At which pressure does the band gap of Na3InF6 (Fm-3m) come to 4.84 eV, within 0.03 eV? Calculations with PBEsol, carried out in FLEUR MaX-R8.1, are used to answer this. Calculations can be carried out only at the following settings: 0, 5, 10 and 20 GPa.

The search begins at 20 GPa, where the result is 5.35 eV. The first run, at the extreme setting, gave a value that was too high, which leaves only one direction open. The run at 5 GPa comes next and yields 5.04 eV. The straight line through the two most recent results meets the target at roughly -4.7 GPa. At 0 GPa, the nearest setting available, the result is 4.85 eV. This lies within the tolerance of the target value, and no further runs are needed.